Here we look for the biaxial strain in the (001) plane at which the density of Ti2NbVO8 (Pmmm) equals 4.707 g/cm³, within 0.006 g/cm³, based on PBE calculations in Quantum ESPRESSO. Runs are available only at the following settings: -1.5, -1, -0.5 and 0 %.

A first run at 0 % yields 4.668 g/cm³. So far the result is too low. It is known that stretching a crystal usually lowers its density, which points the search toward -1 %. That run gives 4.743 g/cm³. The last two runs, joined by a straight line, give an estimate of about -0.52 %. The next run therefore goes to -0.5 %, the nearest available setting, giving 4.706 g/cm³. This result is close enough to the target of 4.707 g/cm³, and the search stops after three runs.

Each run described above appears in the table below, in the order in which it was carried out.

| strain (%) | density (g/cm³) |
|---|---|
| 0 | 4.668 |
| -1 | 4.743 |
| -0.5 | 4.706 |